## Finding the thickness of a film with (110) faces that gives TiN (rock salt) a chosen mean nearest-neighbour distance

At which thickness of a film with (110) faces does the mean nearest-neighbour distance of TiN (rock salt) reach 2.043 Å, within 0.002 Å? Calculations with PBEsol in VASP answer this. The choice is limited to 5.9, 7.4, 8.9 and 10.4 Å, since runs are possible only there.

The first run, at 5.9 Å, gives 2.001 Å. Too low at the end of the range: the first run leaves only one side to search. Running 8.9 Å next gives 2.033 Å. The last step went the right way but not far enough, so the next run is at 10.4 Å. It gives 2.044 Å. The target is reached at 10.4 Å, where the value is 2.044 Å.